Search over biaxial strain in the (001) plane for a target in-plane stress of Ga2SbP (P-4m2)

Runs with PBE in VASP were carried out on Ga2SbP (P-4m2) to find the biaxial strain in the (001) plane that gives an in-plane stress of -2.56 GPa, within 0.20 GPa. The choice of setting is confined to -2.4, -1.2, +1.2 and +2.4 %, as runs cannot be performed anywhere else.

A first run was made at +2.4 %, giving 2.15 GPa.

The result so far is too high. Given that more stretching needs more tensile stress, the appropriate next setting is +1.2 %, and the value obtained with it is 1.12 GPa.

The linear estimate based on the last two runs is about -3.1 %. Since -2.4 % is the nearest available setting, it was chosen, giving -2.61 GPa.

This agrees with the target of -2.56 GPa within the tolerance. The search is therefore completed, after three runs.